Computational screening of films with (11-20) faces that contain arsenic by ionisation energy

The aim is an ionisation energy of 4.571 eV (within 0.040 eV) among 16 films with (11-20) faces that contain arsenic. PBE calculations in VASP treat one candidate at a time.

Previously calculated values of the band gap for all candidates are collected in the table that follows.

| candidate | crystal structure | film | band gap (eV) |
|---|---|---|---|
| AgBiAsI(11-20) | P3m1 | 8.5 Å | 0.6 |
| GaInAsN(11-20) | R3m | 3.8 Å | 1.6 |
| Al2Ga2InAs5(11-20) | R3m | 6.2 Å | 0.4 |
| AlGaBiAs(11-20) | R3m | 8.6 Å | 0.6 |
| Al2BAs3(11-20) | P3m1 | 5.8 Å | 0.2 |
| Al2Ga2BiSb2As(11-20) | – | 9 Å, As at the surface | 0.7 |
| Mg2Sn2BiAs3(11-20) | – | 9 Å, Bi at the surface | 0.3 |
| Ga2In3As4P(11-20) | R3m | 8.4 Å | 1.0 |
| In5As2P2N(11-20) | R3m | 8.3 Å | 0.7 |
| AlGaSbAs(11-20) | R3m | 8.4 Å | 0.9 |
| AlGa4As5(11-20) | R3m | 8.1 Å | 1.1 |
| MgSnAs2(11-20) | R3m | 8.7 Å | 0.6 |
| RbAsF6(11-20) | R-3 | 11.7 Å | 4.9 |
| Al4SbAs3(11-20) | R3m | 8.3 Å | 1.0 |
| Al3GaAs3P(11-20) | R3m | 4.0 Å | 1.9 |
| Al3Ga2As5(11-20) | R3m | 8.1 Å | 1.1 |

Earlier results for films with (11-20) faces that contain arsenic indicate that those with a larger band gap mostly have a higher ionisation energy, which is used to guide the search. For Al4SbAs3(11-20), the first candidate, the calculated ionisation energy is 5.140 eV. A smaller band gap is needed, and Al2Ga2InAs5(11-20) (0.4 eV) is calculated next, returning 5.131 eV. Since the value is too high, Al2BAs3(11-20) is tried next, having a smaller band gap of 0.2 eV. It yields 4.566 eV. Since this agrees with the target of 4.571 eV, the search ends with this crystal.